For GaN (zinc blende), the strain along [111] under uniaxial stress is sought at which the band gap equals 1.38 eV within a tolerance of 0.01 eV. The calculations are done with PBE in VASP. The settings for which runs can be made are limited to 0, +0.75, +1.5 and +2.25 %. Values between or beyond these cannot be calculated.

Starting at 0 %, the calculation gives 1.54 eV. The first run, at the extreme setting, gave a value that was too high, which leaves only one direction open. The run at +1.5 % comes next and yields 1.44 eV. Taking the last two runs and assuming a straight line, the target is expected near +2.40 %. The nearest possible setting is +2.25 %, and it gives 1.38 eV. The result agrees with the target of 1.38 eV within the tolerance, so the search is complete after three runs.